This section determines, by PET-OMAD-S calculations in UPET 0.3.1, the biaxial strain in the (001) plane that brings the mean nearest-neighbour distance of Y3ScIn2N6 (Pmmm) to 2.3693 Å within 0.0020 Å. Calculations are available only at the following settings: 0, +1, +2 and +3 %.

The first run, at 0 %, gives 2.3461 Å.

The current result is too low, and stretching a crystal usually moves its atoms apart. The search therefore moves to +2 %. Result: 2.3694 Å.

The tolerance is met, and no further runs are needed. The search took two runs.

By interpolation, the setting for exactly 2.3693 Å is about +1.99 %.